## Screening crystals of space group C2 by maximum zone-centre phonon frequency without LO shift

Using MACE-MPA-0 in MACE, the maximum zone-centre phonon frequency without LO shift was calculated for one candidate at a time, to find which of 8 crystals of space group C2 reaches 1097.72 cm⁻¹, within 20.00 cm⁻¹. The candidates are listed below together with their mean atomic mass, which was already available.

```
candidate  mean atomic mass (u)
CoNi3Pd2                   74.6
LuScTa2O8                  59.2
Si3SO8                     20.4
Si3TeO8                    28.3
ZnSi2SnO7                  32.0
Si3SeO8                    24.3
HfTi5C2N2                  47.0
ScGaSi2O7                  25.7
```

Within crystals of space group C2, the mean atomic mass and the maximum zone-centre phonon frequency without LO shift have mostly moved in opposite directions in earlier results: a higher mean atomic mass, a lower maximum zone-centre phonon frequency without LO shift. That helps decide where to look.

The first candidate is Si3SeO8, whose maximum zone-centre phonon frequency without LO shift comes out at 1124.91 cm⁻¹. Too high, so we looked for a higher mean atomic mass. The choice is ScGaSi2O7, whose mean atomic mass is 25.7 u, and the result is 1086.18 cm⁻¹. This crystal meets the target of 1097.72 cm⁻¹ and is the one we wanted. The search took two runs.